Screening films with (11-20) faces that contain selenium by work function

This exercise looks for a work function of 5.16 eV, within 0.04 eV, among 11 films with (11-20) faces that contain selenium. Candidates are run one after the other with PBE in GPAW 26.7.0.

For each candidate the mean nearest-neighbour distance is already known from previous calculations, as shown below.

```
candidate          crystal structure                    film  mean nearest-neighbour distance (Å)
Mg2GeSe3(11-20)                P-3m1                   5.9 Å                                2.694
NaCr2CuSe4(11-20)                  –  8 Å, Cu at the surface                                2.422
GaSe(11-20)                NiAs type                   9.6 Å                                2.693
Pb2SeS(11-20)                   R-3m                   6.4 Å                                2.918
Sc2Te2Se(11-20)                P-6m2                   6.5 Å                                2.713
SnSe2(11-20)                  P6_222                  10.0 Å                                2.552
PtTeSe(11-20)                   P3m1                   5.9 Å                                2.539
FeSe(11-20)                NiAs type                   3.8 Å                                2.518
Pb3Te2Se(11-20)                P-3m1                   6.8 Å                                3.096
ZnCuSeS(11-20)                  P3m1                   5.7 Å                                2.288
FeCuSe2(11-20)                  P3m1                   5.9 Å                                2.340
```

Earlier results for films with (11-20) faces that contain selenium suggest a rule. Those with a larger mean nearest-neighbour distance mostly show a smaller work function, and this steers the choice. We start with ZnCuSeS(11-20) and obtain a work function of 5.63 eV. The value is too high. FeSe(11-20), with a larger mean nearest-neighbour distance of 2.518 Å, comes next and gives 5.29 eV. A straight line through the last two results puts the target at a mean nearest-neighbour distance of about 2.606 Å. Of those left, SnSe2(11-20) comes nearest (2.552 Å), and it gives 5.14 eV. This crystal meets the target of 5.16 eV, and the search stops here.